Candidates from a set of 9 crystals that contain platinum are calculated one at a time with EAM in LAMMPS, until one shows a density of 12.292 g/cm³ within 0.300 g/cm³.

For every candidate, the mean atomic mass is already known and appears in the following table.

| candidate | structure | mean atomic mass (u) |
|---|---|---|
| Ag3Pt | P2/m | 130 |
| NiPt | P4/mmm | 127 |
| AuPt3 | C2/c | 196 |
| PdPt2 | P6_3/mmc | 166 |
| Co6NiPt | P4/mmm | 76 |
| FeCo2Ni4Pt | P4mm | 75 |
| Co6NiPt | Pmm2 | 76 |
| Cu3Ag3Pt | Cmcm | 101 |
| Co7Pt | Fm-3m | 76 |

Earlier results for crystals that contain platinum show that those with a higher mean atomic mass mostly have a higher density, and this trend guides the choice among the candidates. The search begins with PdPt2, which yields 17.873 g/cm³. The value exceeds the target, and we choose Cu3Ag3Pt, whose mean atomic mass is lower at 101 u. It gives 11.730 g/cm³. This is too low, so we turn to a crystal with a higher mean atomic mass: NiPt, with 127 u, gives 16.712 g/cm³. Search terminated without result. From the results so far and the search rule, the sought crystal should have a mean atomic mass between 101 u and 127 u. None of the untried candidates falls in this interval. Closest value obtained: 11.730 g/cm³, for Cu3Ag3Pt.